**Matching a desired maximum zone-centre phonon frequency without LO shift within a set of crystals of space group P2/m**

We want to find, among 13 crystals of space group P2/m, one whose maximum zone-centre phonon frequency without LO shift is 388.08 cm⁻¹ to within 20.00 cm⁻¹. Each candidate is calculated in turn with PET-OMat-S in UPET.

The following table gives the bulk modulus of the candidates, as found in earlier calculations.

```
candidate     bulk modulus (GPa)
ScAl2InN4                  198.0
TiWCN                      289.5
Mn4Fe3Pd3Pt2               108.5
Zr6CN5                     232.8
SrCaMg4Sb4                  38.2
ZrHf2MoN4                  261.9
Co3Ni4Pd                   182.9
FeNiPt2                    139.7
Fe2NiPt                    164.6
NiCu2Ag                    141.6
CrMoSe2C2                  132.7
ZrNbMo2N4                  290.9
Nb6CN5                     279.6
```

In earlier results for crystals of space group P2/m, the bulk modulus and the maximum zone-centre phonon frequency without LO shift mostly rise together, those with a higher bulk modulus having a higher maximum zone-centre phonon frequency without LO shift. We follow this trend in choosing.

The first candidate is Nb6CN5, and its maximum zone-centre phonon frequency without LO shift comes out as 695.98 cm⁻¹.

The result is too high. Following the rule of thumb, we pick Fe2NiPt, which has a lower bulk modulus of 164.6 GPa, and obtain 264.16 cm⁻¹.

From a linear estimate based on the last two candidates, a bulk modulus of about 197.6 GPa should meet the target. The nearest remaining crystal is ScAl2InN4, with 198.0 GPa, and its result is 637.50 cm⁻¹.

The last two results, taken along a straight line, point to a bulk modulus of about 175.7 GPa. Among those left, Co3Ni4Pd with 182.9 GPa is nearest, and it gives 265.03 cm⁻¹.

A search of this kind can end without a result, and this one did. The rule that steered the search, together with the values already obtained, places the wanted bulk modulus between 182.9 GPa and 198.0 GPa. None of the remaining candidates lies in that interval, and the closest result, 265.03 cm⁻¹, belonged to Co3Ni4Pd.